Search for the biaxial strain in the (001) plane that brings the mean nearest-neighbour distance of Mg6ZnCdO8 (P4/mmm) to 2.097 Å, within 0.001 Å, using PET-MAD-S 1.6 calculations in UPET. Possible settings for the runs: -0.75, 0, +0.75 and +1.5 % only.

The first calculation, at 0 %, comes out at 2.100 Å.
That is above the target. With only one point the direction is unclear, so a second run at +1.5 %, giving 2.091 Å.
The last two runs, joined by a straight line, meet the target at roughly +0.50 %. Using +0.75 %, the nearest available, gives 2.097 Å.
This is close enough to 2.097 Å, so the search ends here, after three runs.